At which biaxial strain in the (110) plane does the density of MgAg6Cl8 (Fm-3m) reach 4.81 g/cm³, within 0.01 g/cm³? This question is answered by calculations with GFN1-xTB in tblite. Calculations can be carried out only at the following settings: -1.6, -0.8, 0, +0.8 and +1.6 %.

The first run, at +0.8 %, gives 4.74 g/cm³. Because the current value is too low and stretching a crystal usually lowers its density, the setting is moved accordingly. The run at 0 % gives 4.77 g/cm³.

According to a straight line through the last two points, the target lies at roughly -1.07 %. At -0.8 %, the nearest available setting, the value is 4.79 g/cm³. A linear estimate from the last two runs places the target near -1.60 %. We therefore run at -1.6 %, the closest setting available, and obtain 4.82 g/cm³. Since this is within the tolerance, the search is complete.